We want to find the pressure that brings the volume per atom of ZrTa6C7 (R-3m) to 10.685 Å³, within 0.020 Å³. The volume per atom is calculated with PBEsol, using the unnamed plane-wave code. Calculations can be run only at the following settings: 0, 4, 8 and 16 GPa.

The search begins at 0 GPa. The result is 11.160 Å³. With the result too high, the choice of the next setting follows from the fact that pressure lowers the volume per atom. Running 8 GPa gives 10.903 Å³.

Drawing a straight line through the last two results gives about 14.8 GPa for the target. The closest setting that can be run is 16 GPa. It gives 10.673 Å³. The value falls within the tolerance of the target, which completes the search in three runs.